Search log for As (R-3m): which strain along [1-100] under uniaxial stress gives a uniaxial stress of 2.71 GPa, with a tolerance of 0.30 GPa? Each point is a PBE+D3(BJ) calculation in GPAW. Of all possible settings, only -2.4, -1.2, +1.2 and +2.4 % can be used in a run.

Run 1, at −2.4 %, comes out at −2.68 GPa. Because more stretching needs more tensile stress, a value that is too low means stepping toward +1.2 %. Result: 1.38 GPa. Drawing a straight line through the two latest results puts the target at about +2.4 %, so +2.4 % is used as the nearest available setting. Result: 2.54 GPa. This meets the tolerance. Search finished.